The task is to identify which of 8 single layers that contain sulfur reaches an ionisation energy of 5.149 eV within 0.030 eV. Calculations with TPSS in VASP 6.6.1 treat one candidate at a time.

The table below lists the mean nearest-neighbour distance of every candidate, taken from earlier calculations.

| candidate | mean nearest-neighbour distance (Å) |
|---|---|
| Ge2Bi2S5 | 2.733 |
| Ge2Sb2S5 | 2.692 |
| BiSb3Te4SeS | 2.955 |
| Sn3Se2S4 | 2.613 |
| Sn3Te2S4 | 2.654 |
| BiSb3Te4S2 | 2.939 |
| TiS2 | 2.429 |
| Sb2S3 | 2.721 |

Within single layers that contain sulfur, earlier results link a larger mean nearest-neighbour distance to a smaller value of ionisation energy in most cases. The candidates are chosen accordingly. First, BiSb3Te4SeS is calculated, giving an ionisation energy of 5.095 eV. The result lies below the target. The search therefore moves to BiSb3Te4S2, whose mean nearest-neighbour distance is smaller at 2.939 Å, and obtains 5.157 eV. The crystal therefore meets the requirement, and no further candidate is examined.